A search over the biaxial strain in the (001) plane for a given mean nearest-neighbour distance of InAuSn2 (P4mm)

For InAuSn2 (P4mm), the question was which biaxial strain in the (001) plane would bring the mean nearest-neighbour distance to 3.0442 Å, within 0.0002 Å. Runs with PBEsol in VASP 6.6.1 were made to settle it. Only 0, +0.5, +1 and +1.5 % were open to calculation, so the answer had to be chosen from among these values.

At 0 %, the first calculation gave 3.0447 Å. With the first run at the end of the available range and its result too high, every remaining candidate lay on one side. We took +1 % next and obtained 3.0401 Å. With the target between the values at 0 % and +1 %, the next setting was +0.5 %, in between. It gave 3.0442 Å. With the result inside the tolerance around the target of 3.0442 Å, the search finished after three runs.